## Thickness of a film with (11-20) faces as a handle on the mean nearest-neighbour distance of FeCo (R-3m)

For FeCo (R-3m), we want the thickness of a film with (11-20) faces that gives a mean nearest-neighbour distance of 2.4235 Å within 0.0010 Å. Calculations with PET-OMat-S in UPET 0.3.1 settle this. We can run the calculations at 5.1, 6.3, 7.6 and 8.9 Å, and at no other settings.

Our first run is at 7.6 Å. It yields 2.4136 Å. We are below the target and cannot yet tell which way to move, so we run at 5.1 Å. The result is 2.4030 Å. Since the last step went the wrong way, we try 8.9 Å on the opposite side. It gives 2.4239 Å. This is within the tolerance, so the search ends here.